Which biaxial strain in the (001) plane gives MnB (Cmcm) the Fermi velocity we want

The target is a Fermi velocity of 2.411 ×10⁵ m/s for MnB (Cmcm), within 0.010 ×10⁵ m/s. I varied the biaxial strain in the (001) plane and calculated each setting with LDA in VASP 6.6.1. I took structures that had already been relaxed with PBEsol. The settings available to me are 0, +1, +2 and +3 %, and nothing in between.

I started at 0 %. That gives 2.237 ×10⁵ m/s. Since the first run already used a setting at the end of the range, there was nowhere to go but back. Its value had been too low. I moved to +1 %. That run gives 2.306 ×10⁵ m/s. The change went the right way but fell short. Going on to +2 % gives 2.389 ×10⁵ m/s. That step went the right way but not far enough. So I went further, to +3 %. It gives 2.439 ×10⁵ m/s. No setting meets the tolerance. +2 % and +3 % are neighbours, and the target of 2.411 ×10⁵ m/s falls between their results. Both miss it by too much. The nearest is +2 % at 2.389 ×10⁵ m/s. Interpolating linearly, the target would be reached near +2.4 %.